Which of 11 point defects in crystals that contain nitrogen has a defect formation energy of 1.7 eV, within 0.3 eV? We calculate the defect formation energy one candidate at a time with PBE in VASP 6.6.1. Earlier calculations give the outward shift of the neighbours of each candidate:

```
candidate,crystal structure,defect,mean outward shift of neighbours (Å)
Sc5InN6,P2/m,"In-on-Sc antisite (site 3 of 3), cell of 24 atoms",0.051
HfMoCN,P3m1,"C vacancy, cell of 35 atoms",0.015
Mg2SiSnN4,I-4,"Si vacancy, cell of 31 atoms",0.374
SiGeN2O,Cm,"O vacancy (next to 2 Si), cell of 29 atoms",-0.227
Al2GaInN4,I-4,"In vacancy, cell of 31 atoms",0.275
ZrTiN2,P4/mmm,"Zr vacancy, cell of 31 atoms",0.011
HfTi4N5,C2/m,"N vacancy (next to 6 Ti), cell of 29 atoms",0.107
Al3InN4,P-43m,"N vacancy, cell of 31 atoms",0.014
Sc2InN3,C2/m,"Sc vacancy (site 2 of 3), cell of 23 atoms",0.149
AlGaAsN,P3m1,"Al-on-Ga antisite, cell of 36 atoms",-0.027
Li16Nb2N8O,R-3,"N vacancy (site 1 of 2), cell of 26 atoms",0.100
```

Earlier results show that point defects in crystals that contain nitrogen with a larger outward shift of the neighbours mostly have a higher defect formation energy. The selection follows this trend. The In-on-Sc antisite in Sc5InN6 is tried first, with a defect formation energy of 4.6 eV. This is too high, so a crystal with a smaller outward shift of the neighbours follows: the Al-on-Ga antisite in AlGaAsN (-0.027 Å), giving -0.7 eV. Linear estimation suggests an outward shift of the neighbours of about 0.008 Å. Among those left, the Zr vacancy in ZrTiN2 (0.011 Å) is closest, with a result of 3.6 eV. The search ends without a match. The results so far and the guiding rule place the wanted outward shift of the neighbours between -0.027 Å and 0.011 Å, but no untried candidate falls in this interval. The closest result is that of the Zr vacancy in ZrTiN2, at 3.6 eV.